**Setting the density of GaAs (zinc blende) by varying the biaxial strain in the (001) plane**

Calculations with PBEsol in Quantum ESPRESSO are used to find the biaxial strain in the (001) plane at which the density of GaAs (zinc blende) equals 5.411 g/cm³ within 0.009 g/cm³. The choice is limited to -3, -2, -1 and 0 %, since calculations are possible at these settings and at no others.

Starting at 0 %, the result is 5.286 g/cm³. It is known that stretching a crystal usually lowers its density. Because the current value is too low, the next run used -2 % and obtained 5.410 g/cm³. That result is within the tolerance, and the search stops after two runs.